## Which of the crystals of two elements meets the density target

Using BLYP+D3(BJ) in VASP, candidates from 12 crystals of two elements are calculated in turn to find a density of 4.9 g/cm³, within 0.4 g/cm³. Known mean atomic mass of each candidate:

| candidate | mean atomic mass (u) |
|---|---|
| HgTe (Cmcm) | 164.1 |
| HfN (zinc blende) | 96.2 |
| GaP (zinc blende) | 50.3 |
| BiTe (rock salt) | 168.3 |
| TaN (rock salt) | 97.5 |
| MnAs (NiAs type) | 64.9 |
| BaS (rock salt) | 84.7 |
| Cu3Au (Cu3Au type) | 96.9 |
| MgTe (wurtzite) | 76.0 |
| InAs (rock salt) | 94.9 |
| NaCl (rock salt) | 29.2 |
| SrMg3 (Cu3Au type) | 40.1 |

Among crystals of two elements, a higher mean atomic mass has mostly gone with a higher density in earlier results, so that guides which candidate to try. Starting with MnAs: 7.0 g/cm³. That is too high, so the next candidate should have a lower mean atomic mass: SrMg3, with 40.1 u, which gives 2.4 g/cm³. A straight line through the last two results puts the target at a mean atomic mass of about 53.6 u. Of those left, GaP comes nearest (50.3 u) and gives 4.1 g/cm³. Nothing found after three runs. Going by the results and the search rule, the mean atomic mass sought lies between 50.3 u and 64.9 u. No remaining candidate sits in that interval. The nearest result was that of GaP, 4.1 g/cm³.